The task here is to pick out, from 9 crystals that contain copper, one with a minimum direct gap of 1.30 eV to within 0.04 eV. The minimum direct gap is calculated one crystal after another, using HSE06 in VASP 6.6.1.

From earlier calculations, the volume per atom of each candidate is already known:

```
candidate	volume per atom (Å³)
In2Cu2TeS3 (C2)	23.6
Cu2HgSiS4 (I-42m)	19.5
TiCu2HgS4 (I-42m)	20.4
CuCSN (P6_3mc)	17.9
CuSiAsS (R3m)	19.2
ZnCuAgSiSe4 (I-4)	22.9
Cu2O (Pn-3m)	13.2
CuBSe2 (I-42d)	17.0
CuInS2 (I-42d)	21.5
```

The choice leans on earlier results for crystals that contain copper, where a larger volume per atom has mostly meant a smaller minimum direct gap.

I started with CuBSe2, which gives a minimum direct gap of 2.41 eV.

Too high. Going to a larger volume per atom, I picked CuInS2 (21.5 Å³), which gives 1.33 eV.

That matches the target of 1.30 eV, and the search is done after two runs.